**MnFeC2O6 (R-3): finding the biaxial strain in the (0001) plane that gives a chosen mean nearest-neighbour distance**

For MnFeC2O6 (R-3), the mean nearest-neighbour distance depends on the biaxial strain in the (0001) plane. Runs with PBE in Quantum ESPRESSO are used to find where it equals 1.470 Å, within 0.001 Å. Calculations can be run only at the settings -1.5, 0, +1.5 and +3 %.

A first calculation at +1.5 % gives 1.480 Å. At this stage the value is too high. Because stretching a crystal usually moves its atoms apart, the search moves to 0 %. The result is 1.475 Å.

A linear estimate from the last two runs puts the target near -1.5 %. We run at -1.5 %, the closest available setting, and obtain 1.470 Å. This value is close enough to the target of 1.470 Å. No further run is needed.